**Locating the biaxial strain in the (10-10) plane at which YGa2InO6 (R3) attains a target minimum direct gap**

The question addressed is which biaxial strain in the (10-10) plane brings the minimum direct gap of YGa2InO6 (R3) to 2.283 eV, within 0.020 eV. Answers are obtained from PBE calculations carried out in VASP 6.6.1. Within this study, a crystal can be evaluated at 0, +1, +2 and +3 % only.

A first calculation is made at 0 % and returns 2.393 eV.

The first run lay at the limit of the available settings, and its value is too high. Of the settings left, +1 % is taken next. The result is 2.291 eV.

The target of 2.283 eV is thereby met within the tolerance, and the search stops here.